The task is to find, among 9 crystals that contain chlorine, one whose Fermi velocity is 4.021 ×10⁵ m/s within 0.090 ×10⁵ m/s. Candidates are calculated one by one with LDA, using GPAW 26.7.0. Geometries were taken from an earlier relaxation with PBE+D3(BJ).

Each candidate's mean atomic mass is known beforehand and appears in the table below.

| candidate | structure | mean atomic mass (u) |
|---|---|---|
| CuCl2 | R-3m | 45 |
| VAsCl | P3m1 | 54 |
| ZrCl | R-3m | 63 |
| HfSbCl | P3m1 | 112 |
| CuCl2 | CdI2 type | 45 |
| TaAsCl | R3m | 97 |
| Fe2AsCl | P4mm | 56 |
| CuBrCl | Cm | 60 |
| CuCl2 | fluorite | 45 |

Earlier results for crystals that contain chlorine show that those with a higher mean atomic mass mostly have a higher Fermi velocity. This trend guides the choice of candidates. The first candidate is ZrCl, whose Fermi velocity comes out at 2.099 ×10⁵ m/s. Since the value falls short of the target, the search moves to HfSbCl, whose mean atomic mass of 112 u is higher. Its result is 3.985 ×10⁵ m/s. Since this falls within the tolerance, the search is complete and this crystal is the answer.